The question here is which of 15 films with (010) faces has an ionisation energy of 5.22 eV, within 0.10 eV. The ionisation energy was calculated with HSE06@PBE in GPAW, for one candidate at a time. Before these calculations, the structures were relaxed with a different method, PBEsol. Below, the candidates are listed together with their band gap from earlier calculations.

```
candidate,crystal structure,film,band gap (eV)
Bi2O3(010),P2_1/c,4.0 Å,4.285
ZrSiN2F2(010),–,"7 Å, F at the surface",4.066
Hf3Sn3S4O8(010),–,"7 Å, S at the surface",2.238
TaNO(010),P2_1/c,5.0 Å,1.715
ZrO2(010),P2_1/c,7.8 Å,3.523
NaLiS2(010),C2/m,6.9 Å,2.005
AlGa3SbAs3(010),Cm,10.2 Å,1.181
AlGa2InS6(010),Cm,7.4 Å,1.746
Ga3AsP2(010),Imm2,11.7 Å,1.527
HfGeO4(010),P2_1/m,3.9 Å,6.304
BaSeO3(010),P2_1/m,5.6 Å,5.822
Y2Si2O7(010),P2_1/c,5.4 Å,5.476
GeSnTe2(010),Cm,6.4 Å,0.610
Ga3SbAs2(010),Cc,3.6 Å,2.172
AlAsN2O(010),Cc,8.7 Å,3.560
```

For films with (010) faces, earlier results indicate that the ionisation energy is mostly higher where the band gap is larger. The choice of candidates follows this trend.

We started with Y2Si2O7(010), which gives 7.59 eV. Too high a value calls for a smaller band gap. The next candidate is Hf3Sn3S4O8(010), at 2.238 eV, and it gives 7.28 eV. This is too high, so the next candidate should have a smaller band gap. We chose GeSnTe2(010), with a band gap of 0.610 eV, which gives 4.65 eV. The linear estimate based on the last two results is a band gap of about 0.963 eV. We therefore calculated AlGa3SbAs3(010), whose band gap of 1.181 eV is the closest among those left, and obtained 5.22 eV. That matches the target of 5.22 eV, so this is the crystal sought, found after four runs.